Calculations with PBE+D3(BJ) in GPAW 26.7.0 tell us at which pressure the lattice parameter c of NbWMo2Se8 (P3m1) equals 24.454 Å within 0.070 Å. The available runs use 0, 2, 4, 6 and 8 GPa, and nothing lies in between.

Starting at 0 GPa, we find 25.326 Å. At this point the value is too high. The next run uses 2 GPa, because pressure usually shortens the lattice parameters, and it gives 24.799 Å. From a straight line through the last two points, the target lies at about 3.3 GPa. The nearest setting, 4 GPa, gives 24.444 Å. With 24.444 Å at 4 GPa, the result lies close enough to 24.454 Å, and the search ends after three runs.